**InN (zinc blende): finding the right share of In replaced by Ga for a target density**

Here's the question. At what share of In replaced by Ga does the density of InN (zinc blende) reach 5.9 g/cm³, within 0.1 g/cm³? We answer it with PBE calculations in the unnamed plane-wave code. The choices are 0, 25, 50, 75 and 100 %. Those are the only settings we can run.

Let's begin at 75 %. We get 6.2 g/cm³.

That's too high. One run doesn't tell us which way to go. So we try 100 % next. It gives 5.9 g/cm³. That is close enough to 5.9 g/cm³. The search is done after two runs.